Target: a band gap of 0.318 eV, within 0.060 eV, among 11 crystals that contain gallium. Each candidate is calculated separately with r2SCAN+D4 in the unnamed plane-wave code. Earlier calculations give the following values of the formation energy for the candidates.

| candidate | structure | formation energy (eV/atom) |
|---|---|---|
| GaCdCuS3 | Cm | −0.758 |
| Ga4Se3S | P3m1 | −0.711 |
| GaBPN | P-6m2 | −0.154 |
| GaBSbN | P-6m2 | 0.584 |
| Ga3Tl3TeSe5 | Cm | −0.436 |
| ZnGaCuS3 | Cm | −0.839 |
| GaIn2Sb2As | P3m1 | −0.244 |
| Ga2PN | P3m1 | −0.320 |
| AlGaAsP | Cm | −0.575 |
| AlGa2AsP2 | P3m1 | −0.560 |
| AlGa4InAs6 | R3 | −0.442 |

Trend for crystals that contain gallium from earlier results: higher formation energy, mostly smaller band gap. The search follows this trend. GaIn2Sb2As is taken first. Result: 0.000 eV. Too low. Moving to a lower formation energy, AlGa4InAs6 (−0.442 eV/atom) is calculated next and gives 0.867 eV. The straight line through the two latest results reaches the target near a formation energy of −0.317 eV/atom. The nearest candidate left is Ga2PN, at −0.320 eV/atom, which gives 0.000 eV. From the last two results, a linear estimate places the target at a formation energy of about −0.365 eV/atom. The candidate nearest to this is Ga3Tl3TeSe5, with a formation energy of −0.436 eV/atom. It gives 0.529 eV. The closest result was that of Ga3Tl3TeSe5, 0.529 eV. By the computed values and the search rule, the wanted formation energy lies between −0.436 eV/atom and −0.320 eV/atom. The list of untried candidates contains none in this range, and the search ends here without a match.